We want to know at which pressure the density of TiNbCu3 (I4mm) reaches 7.89 g/cm³, within 0.01 g/cm³. We answer this with PET-OMat-S calculations in UPET. Runs are available at 0, 1.5, 3 and 4.5 GPa and at no other settings.

We begin at 0 GPa and obtain 7.74 g/cm³.

The value obtained so far is too low. Since pressure raises the density, the next run uses 1.5 GPa, which gives 7.82 g/cm³.

Fitting a straight line through the last two runs, we expect the target near 2.8 GPa. The closest setting available is 3 GPa, and there the result is 7.89 g/cm³.

The result is close enough to the target of 7.89 g/cm³, and no further runs are needed.

The table below lists every run described above, in the order in which it was made.

<table>
<tr><th>pressure (GPa)</th><th>density (g/cm³)</th></tr>
<tr><td>0</td><td>7.74</td></tr>
<tr><td>1.5</td><td>7.82</td></tr>
<tr><td>3</td><td>7.89</td></tr>
</table>